To find the biaxial strain in the (001) plane at which Ni2PdPtGe4 (Pm) has a strain normal to the plane of -2.06 % within 0.30 %, runs at several settings are calculated with MACE-MPA-0 in MACE. Calculations are available only at -2.4, -1.2, +1.2 and +2.4 %.

The calculation at +1.2 %, the first in the series, gives -1.43 %. So far the value is too high. It is known that a crystal that is stretched in a plane usually gets thinner across it, and this points to +2.4 % as the next setting. The calculation there gives -2.85 %. The settings +1.2 % and +2.4 % are neighbours, and the target of -2.06 % lies between their results, yet neither result falls within the tolerance. The closer of the two is +1.2 %, with -1.43 %. A straight line between the two results would reach the target at about +1.7 %.